# Pressure as a means of setting the density of KAlTeS (Pmm2)

We determine the pressure at which the density of KAlTeS (Pmm2) reaches 2.992 g/cm³ to within 0.020 g/cm³, using PET-OMat-S calculations performed with UPET 0.3.1. The available runs are restricted to settings of 0, 1.5, 3 and 4.5 GPa.

A first calculation is made at 0 GPa, giving 2.846 g/cm³.

The value obtained so far is too low. Since pressure raises the density, the next run used 3 GPa, which gave 3.108 g/cm³.

A linear estimate from the last two runs gives about 1.7 GPa. The nearest setting that can be used is 1.5 GPa, yielding 2.984 g/cm³.

With this result inside the tolerance, the search is complete after three runs in total.